Which of these 11 crystals of space group P4/mmm reaches a Debye temperature of 818 K (within 10 K)? We check one candidate after another with PBEsol calculations in the unnamed code.

For each candidate, the volume per atom is already known from earlier calculations:

| candidate | volume per atom (Å³) |
|---|---|
| TiAlC2 | 9.82 |
| SrCaTa2O6 | 12.80 |
| TiFePb2O6 | 11.59 |
| V2AlFe3 | 11.34 |
| Al3PtRu2 | 13.46 |
| Ti3Al2W | 15.80 |
| ZrHfSiB | 16.45 |
| HfTiAsC | 14.99 |
| HfTaNb2C4 | 11.25 |
| Al5FeCu4 | 12.55 |
| Ti2GaMo | 15.34 |

The choice is guided by a trend seen in earlier results for crystals of space group P4/mmm: the ones with a larger volume per atom mostly have a lower Debye temperature. The first candidate is SrCaTa2O6, and its Debye temperature comes out as 436 K. That is too low, so we pick a crystal with a smaller volume per atom next: TiAlC2, whose volume per atom is 9.82 Å³. It gives 812 K. The result falls inside the tolerance, so this crystal is the one we were after.